### Matching a desired minimum direct gap within a set of crystals that contain gallium

The task is to pick, from 10 crystals that contain gallium, a crystal with a minimum direct gap of 5.090 eV within 0.200 eV. We calculate the minimum direct gap with PBE0@PBE in GPAW, one candidate at a time. The crystal structures had been relaxed beforehand with PBEsol.

For each candidate, the mean atomic mass is known in advance, as listed here.

\begin{tabular}{lr}
\hline
candidate & mean atomic mass (u) \\
\hline
GaInBi2O6 (P-6m2) & 69.8 \\
TaGaO4 (I4\_1/amd) & 52.4 \\
Ga5InP6 (P3m1) & 54.1 \\
Al2GaN3 (I4/mmm) & 27.6 \\
AlGa4BN6 (P3m1) & 33.4 \\
Al2GaInO6 (Pm) & 33.5 \\
Li3Al2GaO6 (C2/m) & 20.0 \\
GaInO3 (R-3) & 46.5 \\
Ga5SbAs2P2 (Cm) & 68.2 \\
Ga3As2N (Cc) & 62.2 \\
\hline
\end{tabular}

In earlier results for crystals that contain gallium, the mean atomic mass and the minimum direct gap mostly move in opposite directions, those with a higher mean atomic mass having a smaller minimum direct gap. We follow this trend in choosing.

1. We begin with Al2GaInO6, which gives 4.416 eV.
2. Being below the target, this points to a lower mean atomic mass, so we try AlGa4BN6 at 33.4 u. It yields 4.503 eV.
3. The value lies below the target, so the next candidate should have a lower mean atomic mass. We choose Al2GaN3 (27.6 u) and obtain 5.551 eV.

Here the search comes to an end without success. According to the guiding rule and the values computed so far, the wanted crystal should have a mean atomic mass from 27.6 u to 33.4 u, but no untried candidate lies in that range. The nearest result was that of Al2GaN3, 5.551 eV.